**How a crystal with a target formation energy is picked out from crystals that contain strontium**

Here it is shown how one of 13 crystals that contain strontium can be found with a formation energy within 0.1000 eV/atom of −0.5263 eV/atom. Each calculation is made with LDA in GPAW 26.7.0 and covers a single candidate.

The table below gives the mean nearest-neighbour distance for each candidate, as obtained in earlier calculations.

```
candidate	structure	mean nearest-neighbour distance (Å)
BaSrTi2O6	Fm-3m	2.115
SrHfO3	I4/mcm	2.156
SrRh2P2	I4/mmm	2.503
SrSi	Cmcm	2.820
SrRu2P2	I4/mmm	2.483
Ba2Sr4SnPbO2	P-4m2	2.782
Sr2NbAlO6	Fm-3m	2.063
SrBi3	Cu3Au type	3.489
Sr2SiGeO6	P4/mmm	1.978
SrAl2Ag2	I4/mmm	2.748
BaSrTiSnO6	Pmmm	2.126
SrMg2As2	P-3m1	2.740
SrS	rock salt	2.957
```

In earlier results for crystals that contain strontium, crystals with a larger mean nearest-neighbour distance mostly showed a higher formation energy. Candidates are therefore picked with this trend in mind.

The first candidate is SrRu2P2, for which a formation energy of −0.9710 eV/atom is obtained. The result lies below the target. For this reason SrMg2As2 is taken next, as its mean nearest-neighbour distance is larger (2.740 Å). A value of −0.9970 eV/atom is obtained. With SrMg2As2, the search has moved away from the target, contrary to the rule of thumb. Mean nearest-neighbour distance is thus only a rough guide, and further candidates are tried. A larger mean nearest-neighbour distance should bring the value up, so SrS is chosen, with 2.957 Å. Its result is −2.3207 eV/atom. The rule of thumb does not hold for SrS: its result has moved away from the target. Other factors besides mean nearest-neighbour distance must play a part, and the search is continued. A larger mean nearest-neighbour distance should bring the value up, so SrBi3 is chosen, with 3.489 Å. Its result is −0.5065 eV/atom. With this crystal the target is reached, so no further candidates need to be calculated.